Search for the strain along [0001] under uniaxial stress that brings the density of ZnGeN2 (R3m) to 6.048 g/cm³, within 0.007 g/cm³. The values are calculated with PBEsol in VASP. The calculations can be done at -2, -1, 0, +1 and +2 % and at no other setting.

The search begins at 0 %, with a result of 5.982 g/cm³. Because stretching a crystal usually lowers its density and the current value is too low, the next setting to try is −2 %. This yields 6.050 g/cm³. The result is close enough to the target 6.048 g/cm³. No further run is needed. The runs, interpolated, place exactly 6.048 g/cm³ near −1.94 %.